A target mean nearest-neighbour distance among crystals that contain nitrogen

Which of 13 crystals that contain nitrogen has a mean nearest-neighbour distance of 2.17 Å, within 0.01 Å? We calculate mean nearest-neighbour distance for one candidate at a time, at the PBE level with Quantum ESPRESSO 7.5.

For every candidate, mean atomic mass is known in advance:

```
candidate          mean atomic mass (u)
Sc4AlN5 (C2/m)                     27.7
Hf3TaN4 (R-3m)                     96.6
HfTa2NbN4 (Cmmm)                   86.2
Ba6In5N (R-3c)                    117.7
ScAlIn4N6 (Cm)                     51.3
AlGa3PN3 (P3m1)                    38.6
ZrTi2TaVN5 (Imm2)                  48.9
VWN2 (Pmma)                        65.7
Ti2NbN3 (Immm)                     38.4
Al3Ga2As3N2 (Cm)                   47.3
HfCrN2 (P-3m1)                     64.6
CsHfCuN2 (P-4m2)                   80.6
RbScCdN2 (P-4m2)                   54.2
```

The choice of candidates relies on a trend from earlier results for crystals that contain nitrogen: a higher mean atomic mass mostly goes with a larger mean nearest-neighbour distance.

We begin with HfTa2NbN4, obtaining 2.22 Å. A lower mean atomic mass is needed, and CsHfCuN2 (80.6 u) is calculated next, returning 2.33 Å. For CsHfCuN2, the value departs from the target despite the guidance from mean atomic mass. Other factors evidently matter, and the search goes on. Next is HfCrN2, whose mean atomic mass of 64.6 u is lower. Its result is 2.18 Å. Matching the target of 2.17 Å, this crystal is the one sought, found after three runs.